We search 13 crystals of the Cu3Au type for a Young's modulus of 75.17 GPa, within 7.00 GPa. Each candidate needs its own calculation. These use PBEsol in VASP 6.6.1. The table below lists the mean nearest-neighbour distance of each candidate from earlier calculations.

```
candidate  mean nearest-neighbour distance (Å)
Cu3Ir                                    2.578
LiCu3                                    2.530
TaPd3                                    2.769
MgCd3                                    3.076
TiIr3                                    2.711
SrCa3                                    3.939
Pd3Rh                                    2.722
LuIn3                                    3.201
ThPt3                                    2.956
NiAg3                                    2.770
CoAg3                                    2.784
AlAu3                                    2.856
NaPb3                                    3.429
```

We know something about crystals of the Cu3Au type from earlier results. When their mean nearest-neighbour distance rises, their Young's modulus mostly falls. So a candidate with a larger mean nearest-neighbour distance likely has a lower Young's modulus. First comes Pd3Rh. The calculated Young's modulus is 210.90 GPa. The result is above the target. The next candidate should have a larger mean nearest-neighbour distance. We take LuIn3, whose mean nearest-neighbour distance is 3.201 Å. It gives 74.15 GPa. The tolerance is met. We have found the crystal we were looking for.